### Locating the share of Si replaced by Ge at which Si2Sn (C2/m) reaches a target lattice parameter c

The target is a lattice parameter c of 5.8587 Å for Si2Sn (C2/m), with a tolerance of 0.0070 Å. We vary the share of Si replaced by Ge and calculate each setting with r2SCAN in the unnamed code. For this question the available settings are 0, 25, 50, 75 and 100 %. Intermediate values cannot be run.

Our starting point is 25 %, which gives 5.8741 Å. The value is above the target. With only one point we cannot tell the direction, so we try 50 % next and get 5.9103 Å. The last step went the wrong way, so we try 0 %, on the other side. It gives 5.8374 Å. The search ends without a match. The target of 5.8587 Å falls between the results for 0 % and 25 %, which are neighbours among the available settings, yet both miss it by more than the tolerance. Of the two, 25 % comes closest at 5.8741 Å. Interpolating linearly, the target would be reached at about 15 %.

The table below lists all of the runs described above, in the order in which they were made.

```
share replaced (%)   c (Å)
25                  5.8741
50                  5.9103
0                   5.8374
```